The biaxial strain in the (001) plane at which Ba2TiPbO6 (Amm2) reaches a target band gap

We look for the biaxial strain in the (001) plane that brings the band gap of Ba2TiPbO6 (Amm2) to 0.93 eV within 0.02 eV, calculating with r2SCAN in VASP. The possible settings for a run are limited to -0.75, 0, +0.75 and +1.5 %, so the answer has to be found among these values.

A first calculation at +0.75 % returns 0.85 eV.

Since the result is too low and the direction of change is not yet known, a second setting, 0 %, is tested. It gives 0.94 eV.

That is within the tolerance, and no further run is needed.

Interpolation between the calculated points suggests that 0.93 eV is met exactly at about +0.083 %.